The volume per atom of Si13Ge (Cm) depends on the pressure. Using PET-OMat-S in UPET, we search for the setting that brings it to 20.45 Å³, within 0.02 Å³. Only the settings 0, 0.5, 1 and 1.5 GPa can be used in the calculations.

Starting at 1 GPa, the value comes out as 20.38 Å³. It is known that pressure lowers the volume per atom. With the present value too low, the search therefore continues with 0 GPa, and the result is 20.61 Å³.

From the last two runs, a linear estimate gives about 0.70 GPa. The next run is made at 0.5 GPa, the setting closest to it, with the result 20.49 Å³. Since 0.5 GPa and 1 GPa are neighbouring settings whose results bracket the target of 20.45 Å³, and neither result is within the tolerance, no available setting satisfies the condition. The nearest result is 20.49 Å³, obtained with 0.5 GPa. By linear interpolation the target corresponds to about 0.68 GPa.